Out of 10 crystals that contain tungsten, we want one whose mean nearest-neighbour distance comes to 2.66 Å, with a tolerance of 0.03 Å. The mean nearest-neighbour distance is computed with MACE-MPA-0 in MACE, one candidate after another. Before starting, here is the mean atomic mass of every candidate, taken as known.

| candidate | structure | mean atomic mass (u) |
|---|---|---|
| WMoN2 | R-3m | 77.0 |
| WPbO5 | Pm | 67.3 |
| Zr3NbWMoN6 | Cm | 60.9 |
| AlGaW6 | Pm-3 | 150.0 |
| TaNb2WC4 | Pmm2 | 74.8 |
| TiIr2W | P4/mmm | 154.0 |
| WMo3N4 | P3m1 | 66.0 |
| Cu2W | P6/mmm | 103.6 |
| Gd2WSiO8 | I-4 | 54.5 |
| CrW3Mo2N6 | C2/m | 73.3 |

Earlier results for crystals that contain tungsten show that those with a higher mean atomic mass mostly have a larger mean nearest-neighbour distance. We use this to guide the choice. For WMoN2, the first crystal we try, the result is 2.20 Å. We are below the target. The next crystal, AlGaW6, has a higher mean atomic mass (150.0 u) and gives 2.56 Å. Since the result is too low, the next candidate should have a higher mean atomic mass. We take TiIr2W (154.0 u) and get 2.74 Å. The search stops here with no hit. Judging from the results and the selection rule, the mean atomic mass of the wanted crystal should lie between 150.0 u and 154.0 u, and no candidate left on the list has a mean atomic mass in that window. For reference, the nearest value came from TiIr2W: 2.74 Å.